For W2MoSi6 (C222), the question is which biaxial strain in the (100) plane gives an in-plane stress of −9.543 GPa within 0.900 GPa. Each run is an r2SCAN calculation in VASP 6.6.1. Calculations are available only at -1.6, -0.8, +0.8 and +1.6 %.

Starting at +1.6 %, the run gives 7.987 GPa. The current result is too high, and more stretching needs more tensile stress. The search therefore moves to +0.8 %. This gives 4.147 GPa. By linear estimate from the last two runs, the target lies near −2.05 %. The run at −1.6 %, the closest setting available, gives −9.443 GPa. The run at −1.6 % gives −9.443 GPa, which meets the target of −9.543 GPa.